Finding the strain along [010] under uniaxial stress at which ZnCdSeS (Pm) reaches a wanted mean nearest-neighbour distance

This search targets a mean nearest-neighbour distance of 2.4326 Å (within 0.0006 Å) for ZnCdSeS (Pm), varying the strain along [010] under uniaxial stress. All runs use Stillinger-Weber in LAMMPS. Runs can be performed at -2, -1, 0, +1 and +2 %, but not at any intermediate setting.

Our first run is at 0 % and gives 2.4391 Å.

Given that stretching a crystal usually moves its atoms apart, we step from a result that is too high to −2 %. There we find 2.4326 Å.

This matches the target of 2.4326 Å within the tolerance, so the search ends.